# Which thickness of a film with (110) faces gives the wanted electron affinity for Cs2PbCl6 (Fm-3m)

To find the thickness of a film with (110) faces that gives Cs2PbCl6 (Fm-3m) an electron affinity of 5.704 eV (within 0.030 eV), I ran VASP with PBE at several settings. Keep in mind that the settings are limited to 3.8, 7.7, 11.5 and 15.3 Å.

The starting point was 3.8 Å, which gave 5.379 eV.

The first run used a setting at one end of the range, and its value was too low. So only settings on one side are left. Next I tried 7.7 Å. It gives 5.702 eV. This lies within the tolerance of the target. The search took two runs.